## Finding the pressure that gives WMoO6 (P4/nmm) the right density

At what pressure does WMoO6 (P4/nmm) arrive at a density of 5.68 g/cm³, give or take 0.02 g/cm³? The search below answers this with PET-MAD-S 1.6 calculations in UPET. Because runs can only be performed at 0, 2.5, 5 and 10 GPa, the question comes down to choosing among these settings.

The first run, at 0 GPa, gives 5.54 g/cm³.

So far the result is too low. Physics offers a guide here: pressure raises the density. Following that hint, the next run uses 2.5 GPa and yields 5.67 g/cm³.

That falls inside the tolerance, which brings the search to a close.